I have 10 crystals with the half-Heusler structure that contain antimony to choose from, and I want one with a Debye temperature of 263.13 K within 4.00 K. I compute the Debye temperature for one candidate at a time, with PET-OMat-S in UPET 0.3.1.

The table below gives the volume per atom of each candidate, as known from earlier calculations.

```
candidate  volume per atom (Å³)
TaFeSb                   17.581
VFeSb                    16.155
VOsSb                    18.785
LuNiSb                   20.401
GdNiSb                   21.898
NbFeSb                   17.654
TbNiSb                   21.516
ScPtSb                   21.743
ScPdSb                   21.638
LuPdSb                   23.089
```

Earlier results for crystals with the half-Heusler structure that contain antimony show that those with a larger volume per atom mostly have a lower Debye temperature, and I used this to guide my choice. I started with ScPdSb. Its Debye temperature comes out as 316.78 K. Since the result is too high, I moved to LuPdSb, whose volume per atom is larger at 23.089 Å³. The result is 256.41 K. Since the result is too low, I moved to GdNiSb, whose volume per atom is smaller at 21.898 Å³. The result is 298.03 K. The search ends here without a match. Going by my results and the rule that guided the search, the wanted crystal should have a volume per atom from 21.898 Å³ to 23.089 Å³. None of the untried candidates lies in that interval. The nearest I came was 256.41 K, for LuPdSb.